Goal: find the pressure that brings the mean nearest-neighbour distance of ScPdSb (half-Heusler) to 2.7022 Å, give or take 0.0020 Å. Method: PBEsol, code: VASP. The setup allows runs at 0, 1.5, 3 and 6 GPa and at nothing in between.

Starting point: 1.5 GPa, which gives 2.7136 Å.

Our last value was too high, and since pressure usually brings the atoms closer together, we know where to look next. The run at 3 GPa gives 2.7026 Å. The result lies within the tolerance, and we stop the search at this point.